This section searches 13 crystals that contain mercury for one with a transverse speed of sound of 1.39 km/s to within 0.03 km/s, calculating the transverse speed of sound of each candidate in turn with AM05 in SIESTA. The mean nearest-neighbour distance of each candidate, known from earlier calculations, is listed below.

<table>
<tr><th>candidate</th><th>structure</th><th>mean nearest-neighbour distance (Å)</th></tr>
<tr><td>K4HgAsP</td><td>R3m</td><td>2.95</td></tr>
<tr><td>NaLiHgTe2</td><td>P-4m2</td><td>2.90</td></tr>
<tr><td>Hg3SeS2</td><td>Imm2</td><td>2.55</td></tr>
<tr><td>Mg3HgSe2S2</td><td>Cmm2</td><td>2.51</td></tr>
<tr><td>Hg4Se3S</td><td>P3m1</td><td>2.64</td></tr>
<tr><td>Zn2HgS3</td><td>P3m1</td><td>2.38</td></tr>
<tr><td>Hg2SeS</td><td>P-4m2</td><td>2.61</td></tr>
<tr><td>MgHgS2</td><td>R3m</td><td>2.49</td></tr>
<tr><td>SrHg</td><td>CsCl type</td><td>3.35</td></tr>
<tr><td>TiHgN2</td><td>P3m1</td><td>1.95</td></tr>
<tr><td>HgS</td><td>zinc blende</td><td>2.57</td></tr>
<tr><td>Hg3PbS4</td><td>P-43m</td><td>2.59</td></tr>
<tr><td>Zn2CdHgS4</td><td>Cm</td><td>2.39</td></tr>
</table>

For crystals that contain mercury, earlier results indicate that the transverse speed of sound is mostly lower when the mean nearest-neighbour distance is larger. This is used to select candidates.

First, TiHgN2 is calculated, giving 1.94 km/s. The result is too high. Mg3HgSe2S2, with a larger mean nearest-neighbour distance of 2.51 Å, follows and gives 1.90 km/s. Too high. Moving to a larger mean nearest-neighbour distance, NaLiHgTe2 (2.90 Å) is calculated next and gives 1.41 km/s. This meets the target within the tolerance, and the search among the crystals ends here.